Calculations with LDA in CP2K were run for BN (Fmm2) to find the pressure giving a change in volume per atom of -8.680 %, within 0.300 %. The available settings were 1, 2, 3 and 4 GPa, and no runs were made at other values.

We started at 3 GPa, which gave -7.063 %. The value was above the target. Since a single run gave no direction, we tried 4 GPa next, which gave -8.585 %. This met the requirement, and no further runs were made.